The task is to find the strain along [010] under uniaxial stress that brings the transverse strain of TaNb4C5 (C2/m) to 0.38 % within 0.08 %. I use PBEsol in VASP 6.6.1 for each run. Runs are only possible at -3, -1.5, +1.5 and +3 %.

Starting at +1.5 %, I get −0.37 %.

So far the value is too low. From physics, a crystal that is stretched in one direction usually shrinks across it. I therefore continue with −3 %, and the result is 0.77 %.

The straight line through the last two runs crosses the target at about −1.5 %. I therefore calculate at −1.5 %, the nearest setting, which yields 0.39 %.

With this I have met the target of 0.38 % after three runs.